This search aimed to find, among 13 crystals that contain aluminium, one whose Young's modulus came within 8 GPa of 288 GPa. Each candidate was calculated in turn with PBEsol+D3(BJ) using SIESTA. The formation energy of each candidate was already known from earlier calculations and is listed below.

| candidate | formation energy (eV/atom) |
|---|---|
| ZnAlAsSe (R3m) | -0.4479 |
| AlInO3 (R3c) | -2.5160 |
| AlIn5P6 (P3m1) | -0.1825 |
| LuAl3O6 (R3) | -3.3590 |
| Al3As2P (Imm2) | -0.4227 |
| AlHgAsSe (R3m) | -0.3187 |
| AlGaPN (R3m) | -0.5872 |
| Al5As2P3 (I-4m2) | -0.4506 |
| Al2PN (P3m1) | -0.7738 |
| AlSb (zinc blende) | -0.0441 |
| Al2SeS (R3m) | -0.7741 |
| Al2SbAs (R3m) | -0.1759 |
| Al3P2N (P3m1) | -0.5979 |

Among crystals that contain aluminium, earlier results had shown that a higher formation energy was mostly accompanied by a lower Young's modulus. I used this to choose the next candidate. For the first candidate, ZnAlAsSe, the calculation gave a Young's modulus of 84 GPa. To bring the value up, the search moved to a lower formation energy: LuAl3O6, with -3.3590 eV/atom, gave 285 GPa. This was the crystal that had been sought, and the search ended there.